### Identifying one of the point defects in crystals that contain aluminium with a specified maximum gap near the Fermi level

Of 16 point defects in crystals that contain aluminium, the one whose maximum gap near the Fermi level equals 2.276 eV to within 0.090 eV is to be identified. Calculations are done singly, with PBEsol using VASP. The table below lists the distance to the site's neighbours of the candidates, taken from previous calculations.

| candidate | crystal structure | defect | mean distance to neighbours (Å) |
|---|---|---|---|
| AlInTeC | R3m | 14.3% As | 2.428 |
| Al2AsP | P3m1 | Hg-doped, cell of 36 atoms | 2.570 |
| AlCuTeS | I2_12_12_1 | Cd-doped, cell of 32 atoms | 2.636 |
| Al5GaAs3P3 | P3m1 | S-doped, cell of 36 atoms | 2.442 |
| GaAlSb2 | Pmc2_1 | Si-doped, cell of 32 atoms | 2.615 |
| AlInAs2 | P-4m2 | Se-doped, cell of 32 atoms | 2.647 |
| Al5AsP4 | I-4m2 | Ge-doped, cell of 30 atoms | 2.441 |
| GaAlN2 | P3m1 | P-doped, cell of 36 atoms | 2.212 |
| LiAl4Cu3O8 | C2 | Zn-doped, cell of 32 atoms | 1.990 |
| Al2GaN3 | Cm | Sn-doped, cell of 36 atoms | 2.130 |
| Al5GaP3N3 | Cm | S-doped, cell of 36 atoms | 2.382 |
| GaAl3N4 | P3m1 | In-doped, cell of 32 atoms | 2.084 |
| Al3InAs3P | Cm | Sn-doped, cell of 32 atoms | 2.646 |
| Al2GaInN4 | Pm | 25% Ge | 1.931 |
| AlIn5P6 | P-4m2 | Zn-doped, cell of 48 atoms | 2.389 |
| AlGaO3 | Cm | 5.56% N | 1.909 |

Previous results for point defects in crystals that contain aluminium point to an opposing tendency, namely that a larger distance to the site's neighbours mostly accompanies a smaller maximum gap near the Fermi level. This informs the choice. Starting with Ge-doped Al5AsP4, the result was 1.099 eV. As the value is too low, the search moved to a smaller distance to the site's neighbours, choosing In-doped GaAl3N4 (2.084 Å). The calculation gave 2.754 eV. The straight line through the two latest results met the target at a distance to the site's neighbours of about 2.187 Å, and P-doped GaAlN2, at 2.212 Å, was the nearest candidate left. It gave 2.222 eV. This identifies the crystal in question, and no further candidates were examined.